Screening crystals that contain gallium for a target density of states near the Fermi level

In this exercise, we search 10 crystals that contain gallium for one with a density of states near the Fermi level of 0.9 states/eV per atom, to within 0.1 states/eV per atom. Each candidate is calculated separately with LAK in VASP. The structures used here come from an earlier relaxation with r2SCAN.

We already know the mean atomic mass of all candidates. They are listed below.

| candidate | structure | mean atomic mass (u) |
|---|---|---|
| GaInSb2 | P4/mmm | 107.02 |
| AlGa3As2N2 | Cmm2 | 51.75 |
| GaAgTe2 | P-42_1m | 108.20 |
| GaInSbP3 | P3m1 | 66.54 |
| GaIn | Aem2 | 92.27 |
| GaInP2 | P4/mmm | 61.62 |
| GaInBi2 | P4/mmm | 150.63 |
| GaHgRe2 | P4/mmm | 160.68 |
| Al4GaIr5 | P4/mmm | 113.88 |
| GaInAs2 | P4/mmm | 83.60 |

Earlier results for crystals that contain gallium show that those with a higher mean atomic mass mostly have a higher density of states near the Fermi level. We use this to guide the choice.

First we calculate GaInBi2 and obtain 0.5 states/eV per atom. We need a higher result, which points to a higher mean atomic mass. GaHgRe2, with 160.68 u, gives 0.9 states/eV per atom. This lies within the tolerance of the target, so we have found our crystal.